This section seeks, among 11 crystals that contain arsenic, a crystal whose transverse speed of sound equals 2.0 km/s to within 0.1 km/s, with each candidate calculated in turn using r2SCAN as implemented in the unnamed plane-wave code. The search can draw on the mean atomic mass, known for every candidate and set out in the table below.

```
candidate,structure,mean atomic mass (u)
ZnGeAs2,I-42d,72.0
Al4AsP3,Amm2,34.5
Al5InAs6,Pmm2,58.3
GaAs,zinc blende,72.3
Al4SbAs2P,P-42m,51.3
Al3SbAs2,P3m1,58.8
Mg3As2,P-3m1,44.6
Cs3Rb2Ca2As3,Imm2,87.5
RbSr2AsBr2,P-6m2,82.6
RbPb2AsBr2,P-6m2,122.4
In3AsP2,I-4m2,80.2
```

Among crystals that contain arsenic, a higher mean atomic mass has mostly gone together with a lower transverse speed of sound in earlier results, which provides a guide for the search.

Starting with Mg3As2, the calculation gives a transverse speed of sound of 2.7 km/s. The result lies above the target, so the next candidate should have a higher mean atomic mass. This is ZnGeAs2, whose mean atomic mass is 72.0 u, and it yields 2.9 km/s. This result for ZnGeAs2 departs from the expected trend and moves away from the target, a sign that other factors besides the mean atomic mass play a part. The search is therefore continued. Because the value exceeds the target, Cs3Rb2Ca2As3 is tried next, since its mean atomic mass of 87.5 u is higher. It returns 1.8 km/s. Drawing a straight line through the two most recent results places the target near a mean atomic mass of 84.7 u, so RbSr2AsBr2, the closest of those left at 82.6 u, is calculated next and yields 1.9 km/s. It follows that this is the crystal being looked for, found after four runs.